**The mean nearest-neighbour distance of ZnSiN2 (Pna2_1) as a function of the thickness of a film with (010) faces**

To determine the thickness of a film with (010) faces at which ZnSiN2 (Pna2_1) attains a mean nearest-neighbour distance of 1.7912 Å, within 0.0020 Å, a series of PBE calculations was carried out in GPAW. Calculations are available only at 6.3, 9.5, 12.6 and 15.8 Å, so the search is confined to these settings.

The first calculation, at 12.6 Å, gives 1.8025 Å. Since the value exceeds the target and one run gives no indication of direction, the next calculation is placed at 9.5 Å, yielding 1.7921 Å. This is close enough to the target of 1.7912 Å, and the search ended after two runs.